The question is at which thickness of a film with (11-20) faces the net spin moment per atom of CoRh (WC type) reaches 1.436 μB, within 0.007 μB. This is answered by calculations with PBEsol in VASP. The available settings are limited to 5.2, 6.5, 7.9 and 9.2 Å.

At 6.5 Å, a value of 1.326 μB is obtained. Too low a value is obtained. To find the direction, a further run was made at 7.9 Å, with a result of 1.293 μB.

The direction was wrong. At 5.2 Å, on the other side, 1.439 μB is obtained. This falls within the tolerance, so the search is complete after three runs.